### Tuning the density of Mg4Te3Se (P3m1) by biaxial strain in the (0001) plane

Which biaxial strain in the (0001) plane gives Mg4Te3Se (P3m1) a density of 3.560 g/cm³, to within 0.004 g/cm³? Calculations with PBE in GPAW are used to find out. Consider only -1, -0.5, 0, +0.5 and +1 %, since runs at any other setting are not possible here.

At -0.5 %, the calculation yields 3.603 g/cm³. The value so far is too high. Since stretching a crystal usually lowers its density, the next setting is 0 %. It gives 3.582 g/cm³. A straight line through the last two runs reaches the target at about +0.52 %. The nearest available setting is +0.5 %, which gives 3.562 g/cm³. The result is within the tolerance of the target value, so no further run is needed. The search took three runs.